**Finding the biaxial strain in the (100) plane that gives Ge2SiN4 (Cc) a target band gap**

Calculations with PBEsol in GPAW are used to find at which biaxial strain in the (100) plane the band gap of Ge2SiN4 (Cc) comes to 2.70 eV, within 0.02 eV. Runs are possible only at -1.5, 0, +1.5 and +3 %.

First run: 0 %, giving 2.64 eV. The value is too low, and the direction is not yet known. A run at +3 % gives 2.11 eV.

The last step went the wrong way. The next run is at -1.5 %, on the other side. It gives 2.69 eV. The result meets the target of 2.70 eV within the tolerance. The search ends after three runs.

The table below lists all runs in the order they were made.

| strain (%) | band gap (eV) |
|---|---|
| 0 | 2.64 |
| 3 | 2.11 |
| -1.5 | 2.69 |